This record addresses the following question: at which biaxial strain in the (0001) plane does the mean nearest-neighbour distance of Ga3AlN4 (R-3m) reach 2.093 Å, within 0.001 Å? The answer is determined by calculations with PBE in Quantum ESPRESSO 7.5. Calculations are available only at the following settings: -0.75, 0, +0.75 and +1.5 %.

A first calculation at 0 % gives 2.102 Å. As stretching a crystal usually moves its atoms apart, and the value obtained so far was too high, the search continued with -0.75 %. The result was 2.093 Å. As the result falls within the tolerance, the search is complete.